**Which of the crystals that contain tin has the wanted bulk modulus**

Target: a bulk modulus of 137.13 GPa, within 6.00 GPa. Candidates: 10 crystals that contain tin. Each is calculated in turn with MACE-MPA-0 in MACE. Known mean nearest-neighbour distance, taken from earlier calculations, per candidate:

```
candidate           mean nearest-neighbour distance (Å)
Sr2ZrSnO6 (P4/m)                                  2.198
ZrHfSnPb3O9 (Cm)                                  2.136
CdSi2SnO7 (C2)                                    1.733
Cu3Pd3Sn2 (P-6m2)                                 2.724
LiSn2BiO6 (P4/mmm)                                2.185
Sn5Sb (Cm)                                        3.073
In3Sn (I4/mmm)                                    3.375
Si5SnC6 (Pm)                                      1.911
Ba3Zr2SnO9 (P-3m1)                                2.285
SiGeSn2O8 (Pmmn)                                  1.878
```

For crystals that contain tin, earlier results indicate that the bulk modulus is mostly lower where the mean nearest-neighbour distance is larger. The search uses this to decide which candidate to try.

In3Sn is calculated first. It gives 33.49 GPa.

This is too low. The next candidate is Ba3Zr2SnO9, whose mean nearest-neighbour distance is smaller, at 2.285 Å. It gives 142.92 GPa.

This crystal meets the target. Done.